## The share of Ga replaced by Al at which Ga4In4Se5S3 (Pm) reaches a chosen formation energy

The target is a formation energy of −0.638 eV/atom for Ga4In4Se5S3 (Pm), with a tolerance of 0.005 eV/atom, and the setting to be varied is the share of Ga replaced by Al. The calculations are done with LDA in SIESTA 5.4.2. The calculations are possible at the settings 0, 25, 50, 75 and 100 % and at no others.

Starting at 100 %, the calculation returns −0.677 eV/atom. The search began at one of the two extreme settings, and the value obtained there was too low. This leaves only the settings on a single side as options, and 50 % was run next. It gave −0.640 eV/atom. This is close enough to the target to end the search, which took two runs in total.